# PtSbAs (P2_13): thickness of a film with (001) faces required for a given surface energy

Task: find the thickness of a film with (001) faces that brings the surface energy of PtSbAs (P2_13) to 0.985 J/m² (tolerance 0.006 J/m²). Method: r2SCAN, program: VASP 6.6.1. Runs can be carried out at 6.2, 9.3, 12.4 and 15.6 Å and at no other setting.

First run: 12.4 Å, result 1.001 J/m². Too high, direction unknown. Second run at 9.3 Å: 0.987 J/m². The tolerance is met, so no further run is needed.